### Finding a crystal with a chosen minimum optical phonon frequency among crystals of three elements

Which of 13 crystals of three elements had a minimum optical phonon frequency of 242.31 cm⁻¹, within 2.00 cm⁻¹? To find out, we calculated the minimum optical phonon frequency of one candidate at a time, using PET-OMat-S+D3(BJ) in UPET.

Before starting, we collected the bulk modulus of every candidate from earlier calculations, as shown in the following table.

```
candidate         bulk modulus (GPa)
ZnCdCl4 (C2/m)                  22.2
Zn3CdCl8 (R-3m)                 24.3
BiSbTe3 (R3m)                   34.6
MgGeAs2 (Pna2_1)                56.7
CuSi2P3 (Imm2)                 102.0
ZrHfCl8 (P2)                    11.3
Nb3Al3N8 (Pm)                  135.2
InBN2 (P-4m2)                  207.6
GaAgBr4 (C2/m)                  20.6
ZnHg2S3 (I-4m2)                 61.3
Zr3HfSe8 (P-3m1)                41.2
Ti3Si3N8 (P-6)                 176.8
Ge3Sn3N8 (R3)                  120.2
```

From earlier results we knew that, for crystals of three elements, the minimum optical phonon frequency mostly rose with the bulk modulus. So when we needed a higher minimum optical phonon frequency, we looked at candidates with a higher bulk modulus. As the first candidate we took BiSbTe3. The result was 43.38 cm⁻¹. We were below the target. Following the rule of thumb, we tried InBN2, whose bulk modulus of 207.6 GPa is higher. The result was 242.82 cm⁻¹. This was the crystal we had been looking for, so the search stopped here.